The task is to find the pressure for which the maximum zone-centre phonon frequency without LO shift of TiTaRu2 (Heusler) equals 233 cm⁻¹, allowing 1 cm⁻¹. Runs are done with r2SCAN in VASP. We are restricted to 0, 3, 6 and 12 GPa. Any other setting cannot be run.

Run 1, at 0 GPa, gives 223 cm⁻¹.

A value below the target at the end of the range leaves only one direction open. The run with 6 GPa comes next and gives 233 cm⁻¹. Inside the tolerance, so search finished. Total: two runs.